# Screening point defects in crystals that contain indium for a target maximum gap near the Fermi level

In this example we search 9 point defects in crystals that contain indium for one with a maximum gap near the Fermi level of 0.50 eV, within 0.06 eV. Each candidate's maximum gap near the Fermi level is calculated in turn with r2SCAN in the unnamed plane-wave code. From earlier calculations we already know the distance to the site's neighbours of each candidate:

```
candidate	crystal structure	defect	mean distance to neighbours (Å)
AlGaInSb3	Cm	Se-doped, cell of 36 atoms	2.699
GaIn2AsP2	Cm	Hg-doped, cell of 36 atoms	2.565
InAgS2	I-42d	Zn-doped, cell of 32 atoms	2.335
InP	zinc blende	Lu-doped, cell of 32 atoms	2.636
La2ScInO6	P2_1/c	Pb-doped, cell of 40 atoms	2.286
InSb	zinc blende	Mo-doped, cell of 32 atoms	2.657
LiInSe2	I4_1/amd	Cl-doped, cell of 32 atoms	2.863
KInP2S7	C2	Si-doped, cell of 33 atoms	2.129
Ga7InP8	I-4m2	Ge-doped, cell of 32 atoms	2.432
```

Earlier results for point defects in crystals that contain indium show that those with a larger distance to the site's neighbours mostly have a smaller maximum gap near the Fermi level. We use this to guide our choice. The search starts with Lu-doped InP, for which we obtain 1.23 eV. That is too high, so we pick a crystal with a larger distance to the site's neighbours: Cl-doped LiInSe2, whose distance to the site's neighbours is 2.863 Å. It gives 0.53 eV. This is close enough, so this crystal is our answer after two runs.